Using PBEsol in VASP 6.6.1, we look for the strain along [100] under uniaxial stress at which the density of TiNb4CN4 (C2/m) equals 7.739 g/cm³ to within 0.004 g/cm³. Keep in mind that calculations are available only at 0, +1, +2 and +3 %, so the answer has to be one of these settings.

At 0 %, the first calculation yields 7.794 g/cm³.

So far the result is too high. Recall that stretching a crystal usually lowers its density. Following that, we try +1 % next and obtain 7.766 g/cm³.

A straight line through the last two runs reaches the target at about +2.0 %. The nearest available setting is +2 %, which gives 7.738 g/cm³.

That is close enough to the target of 7.739 g/cm³, and the search ends after three runs.

Below, the runs described above are listed in the order in which they were carried out.

| strain (%) | density (g/cm³) |
|---|---|
| 0 | 7.794 |
| 1 | 7.766 |
| 2 | 7.738 |